Among 14 crystals of space group C2/m, one with a mean nearest-neighbour distance of 2.31 Å, within 0.04 Å, was sought. Each candidate was calculated in turn with PET-OMat-S in UPET.

Each candidate's mean atomic mass, known beforehand, is given in the table below.

```
candidate,mean atomic mass (u)
Zr4CN3,52.4
SiGePb2,128.8
HfTi2,91.4
Lu2Si2O7,47.1
LuScFe4O8,40.8
Mg2As2O7,28.2
ZrAg2PbS4,80.3
Sc3AlN4,27.2
Ti3V3C2N4,31.4
Fe4Co2NiPt,74.4
TaCu,122.2
AlAuC2N4,38.0
Mg3ZnO4,25.3
ZnSiO3,28.3
```

For crystals of space group C2/m, a higher mean atomic mass had mostly gone with a larger mean nearest-neighbour distance in earlier results, and this was used to decide which candidate to try.

1. The search began with SiGePb2, which gave 2.62 Å.
2. This was too high, so a crystal with a lower mean atomic mass came next: HfTi2, whose mean atomic mass was 91.4 u. It gave 2.92 Å.
3. With HfTi2, the result moved away from the target despite its mean atomic mass. The rule of thumb did not hold here, and the search went on. Since the value exceeded the target, LuScFe4O8, with its lower mean atomic mass of 40.8 u, was taken next, giving 1.99 Å.
4. From the last two results, a linear estimate placed the target near a mean atomic mass of 58.2 u. The candidate closest to this, Zr4CN3 with 52.4 u, gave 2.30 Å.

Its result matched 2.31 Å within the tolerance, which made it the crystal looked for.